# Crystals that contain indium and their band gaps: finding a match

The question is which of 8 crystals that contain indium has a band gap of 1.9 eV, within 0.1 eV. We calculate the band gap with HSE06 in the unnamed code, one candidate at a time. The structures weren't relaxed again. They had been relaxed with r2SCAN before.

For each candidate the mean atomic mass is already available, as listed below.

| candidate | structure | mean atomic mass (u) |
|---|---|---|
| AlIn4As5 | R3m | 86 |
| Al3GaInAs5 | R3m | 64 |
| GaInSbP | P3m1 | 84 |
| Ga2InSb2P | P3m1 | 88 |
| InAgS2 | R-3m | 72 |
| GaInTe2 | I222 | 110 |
| AlGa3In2P6 | Cm | 54 |
| Ga3InSb2As2 | P3m1 | 90 |

So for crystals that contain indium, the earlier results suggest a rule: when the mean atomic mass is higher, the band gap is mostly smaller. We use that to pick candidates.

First we calculate GaInTe2. The result is 0.5 eV. Too low. We go to a lower mean atomic mass and take InAgS2, whose mean atomic mass is 72 u. That gives 1.9 eV. The result for InAgS2 is 1.9 eV, which meets the target after two runs altogether.